Biaxial strain in the (0001) plane required for a target strain normal to the plane of GeSn (P3m1)

At which biaxial strain in the (0001) plane does the strain normal to the plane of GeSn (P3m1) reach -0.487 %, within 0.100 %? Calculations with PET-OMat-S in UPET answer this. Settings other than -2.4, -1.2, +1.2 and +2.4 % are not available.

A first run at -2.4 % yields 1.217 %. So far the value is too high, and a crystal that is stretched in a plane usually gets thinner across it. This points to +1.2 %, which gives -0.469 %. At +1.2 %, -0.469 % meets the target of -0.487 %, after two runs.